### A step-by-step screen of crystals of three elements for a wanted density

This search asks which of 14 crystals of three elements reaches a density of 3.6 g/cm³, with a tolerance of 0.2 g/cm³. The calculations use MACE-MPA-0+D3(BJ) in MACE and treat the candidates one by one. Before calculating anything, we collect the known mean atomic mass of every candidate in a table.

| candidate | mean atomic mass (u) |
|---|---|
| HfBrN (R-3m) | 90.8 |
| TiSn2S6 (C2/m) | 53.1 |
| BaSr3O8 (Immm) | 44.0 |
| TaAlO4 (P2/c) | 45.3 |
| BaMnO3 (R-3m) | 48.1 |
| Li2AgCl3 (Immm) | 38.0 |
| SrZrO3 (Cmcm) | 45.4 |
| Al3InAs4 (Pm) | 61.9 |
| KMgF3 (cubic perovskite) | 24.1 |
| AlIn2Sb3 (P3m1) | 103.7 |
| TaNO (P2_1/c) | 70.3 |
| ZnCd2Se3 (I-4m2) | 87.9 |
| Sc4GaN5 (R-3m) | 32.0 |
| Sb2Te2Se (R3m) | 115.5 |

Earlier work on crystals of three elements shows a trend that helps here, since a higher mean atomic mass tends to come with a higher density. Following this trend, we can pick the next candidate more sensibly.

The first candidate is Sb2Te2Se, and the calculation gives a density of 6.5 g/cm³. Since the result is too high, the next candidate should have a lower mean atomic mass. ZnCd2Se3, at 87.9 u, gives 5.5 g/cm³. Estimate by straight line: mean atomic mass ≈ 35.5 u. Next Li2AgCl3 (38.0 u): 3.5 g/cm³. Since this result falls within the tolerance, we have found the crystal that matches 3.6 g/cm³, after three runs.